**Mean nearest-neighbour distance across crystals of space group P-6m2: finding a match to the target**

The search covers 9 crystals of space group P-6m2, looking for a mean nearest-neighbour distance of 2.8222 Å within 0.0200 Å, and each candidate is calculated individually with PBE in Quantum ESPRESSO.

The mean atomic mass, known beforehand for all candidates, is given in the table below.

```
candidate,mean atomic mass (u)
Cu3Pt,96.4
CdNi6Hg2Pb3,123.9
TaNb2N3,68.1
TaNb4N5,62.3
AlCo2Ag,63.2
AlCo3,50.9
Ti2BrN,47.4
ZrHf3,156.7
HgCdTe2,142.1
```

Among crystals of space group P-6m2, earlier results indicate that a higher mean atomic mass usually goes with a larger mean nearest-neighbour distance. That trend is used to guide the search.

Starting with Ti2BrN, the calculation gives 2.3260 Å. As the result lies below the target, the search continues with CdNi6Hg2Pb3, where the mean atomic mass is higher at 123.9 u, and obtains 2.6708 Å. Being too low, this calls for a candidate with a mean atomic mass that is higher. HgCdTe2, at 142.1 u, gives 2.8283 Å. This is the one we were after, which ends the search after three runs.